Using VASP 6.6.1 and r2SCAN+D3(BJ), the minimum direct gap of 13 single layers is calculated candidate by candidate until one reaches 1.125 eV within 0.050 eV. Before starting, we collect the mean nearest-neighbour distance of each candidate from earlier calculations in a table.

```
candidate   mean nearest-neighbour distance (Å)
AgBiP2Se6                                 2.325
Bi2TeSe2                                  2.939
BN                                        1.444
BiSb3Te3S3                                2.790
ScSiTe3                                   2.557
Mo2TeSe2S                                 2.494
PdPt3S8                                   2.384
GaInS2                                    2.429
Sc2BiSbTe6                                2.936
Ga5InSe6                                  2.464
SnSe2                                     2.712
Ga3InSe4                                  2.475
ZrSn3S8                                   2.563
```

For single layers, a larger mean nearest-neighbour distance mostly goes with a smaller minimum direct gap, as earlier results show. We use this to choose.

The first candidate is AgBiP2Se6, whose minimum direct gap comes out as 1.863 eV.

To bring the value down, ZrSn3S8 is calculated (mean nearest-neighbour distance 2.563 Å, larger): 1.580 eV.

Too high, then. Next is SnSe2, whose mean nearest-neighbour distance of 2.712 Å is larger, and it yields 1.460 eV.

To bring the result down, the search picks a crystal with a larger mean nearest-neighbour distance: BiSb3Te3S3 (2.790 Å). It gives 1.111 eV.

So BiSb3Te3S3 is the answer, with 1.111 eV, found after four runs.